At which biaxial strain in the (0001) plane does the band gap of Sc2AlBiO6 (R3) come to 2.82 eV, within 0.02 eV? This was determined from PBEsol calculations performed in GPAW 26.7.0. Runs are available at -2, -1, 0, +1 and +2 % and at no other settings.

The first calculation, at 0 %, gave 2.72 eV. The result lies below the target. To establish the trend, a second point was calculated at -2 %, giving 2.90 eV. From a linear estimate through the last two runs, the target should be reached at roughly -1.1 %. At -1 %, the closest accessible setting, the value was 2.82 eV. With this value inside the tolerance, the search was concluded.

All of the runs discussed so far are collected in the following table, in the sequence in which they were performed.

```
strain (%)	band gap (eV)
0	2.72
-2	2.90
-1	2.82
```